**Finding a target density among crystals that contain oxygen**

Which of these 10 crystals that contain oxygen has a density of 8.077 g/cm³, to within 0.100 g/cm³? We find out by calculating candidates one after another with PBEsol in GPAW 26.7.0.

The mean atomic mass of each candidate is already known and is listed below.

| candidate | mean atomic mass (u) |
|---|---|
| NiAgO4 (Amm2) | 38.43 |
| ZnHgSeO (P3m1) | 90.23 |
| TiO2 (P4_2/nmc) | 26.62 |
| ScInSiGeO7 (P1) | 33.86 |
| Lu2Zr2O7 (Fd-3m) | 58.58 |
| BaSrHf2O6 (Imm2) | 67.79 |
| ZrHfV2O8 (P422) | 41.63 |
| FeTeO4F (C2/c) | 38.06 |
| Na6BiSbO8 (P2) | 37.29 |
| Ta3WO8 (Cmmm) | 71.22 |

The choice is guided by earlier results for crystals that contain oxygen, where a higher mean atomic mass usually came with a higher density. Our first run is on NiAgO4, which gives 6.244 g/cm³. Too low. Next is Lu2Zr2O7, whose mean atomic mass is higher at 58.58 u, and it gives 7.739 g/cm³. The straight line through the two most recent results hits the target at about 63.14 u in mean atomic mass. Nearest remaining is BaSrHf2O6, at 67.79 u, giving 8.012 g/cm³. This is the crystal we were looking for, so the search stops after three runs.